Among 13 crystals of space group P2/m, we look for one with a longitudinal speed of sound of 4.154 km/s, within 0.100 km/s. The longitudinal speed of sound is calculated for one candidate at a time with SevenNet-0 in SevenNet 0.13.0. For each of the candidates, the mean nearest-neighbour distance is known from previous calculations:

| candidate | mean nearest-neighbour distance (Å) |
|---|---|
| Al3Co2CuRu2 | 2.5157 |
| FeCo3Ni4 | 2.4703 |
| FeNiPtIr | 2.6164 |
| Cu2AgPt | 2.6843 |
| TaW2Mo | 2.7437 |
| Sn4TeSeS2 | 2.9565 |
| BaSrHfSnO6 | 2.2291 |
| EuScMn4P4 | 2.3691 |
| Hf2TiVO8 | 1.9910 |
| Fe4Ni5Pt | 2.4741 |
| ZrW2MoN4 | 2.1913 |
| Fe2NiPt3 | 2.5766 |
| MgCdB4C4 | 1.7627 |

Earlier results for crystals of space group P2/m show that those with a larger mean nearest-neighbour distance mostly have a lower longitudinal speed of sound. This trend guides the choice among the candidates.

1. First in line is EuScMn4P4, with a result of 5.299 km/s.
2. Too high, so we move to a larger mean nearest-neighbour distance. The choice is Cu2AgPt, whose mean nearest-neighbour distance is 2.6843 Å, and its result is 4.087 km/s.

With this, the target of 4.154 km/s is met within the tolerance, and the search among the crystals is over.